The uniaxial stress of MoC (WC type) is to reach 3.9 GPa within 0.8 GPa. The strain along [0001] under uniaxial stress needed is found by calculations with r2SCAN in GPAW. Calculations can be run at -1, -0.5, +0.5 and +1 % and at no other settings.

At +1 % the value is 8.0 GPa. It is known that more stretching needs more tensile stress. With the value too high, this favours −0.5 %, which gives −4.1 GPa. By a straight line through the last two runs, the target lies at about +0.49 %. Run at +0.5 %, the nearest available: 4.0 GPa. That matches 3.9 GPa within tolerance, and the search stops here, after three runs.

Below are all runs, in the order they were made.

```
strain (%)  uniaxial stress (GPa)
1                             8.0
−0.5                         −4.1
0.5                           4.0
```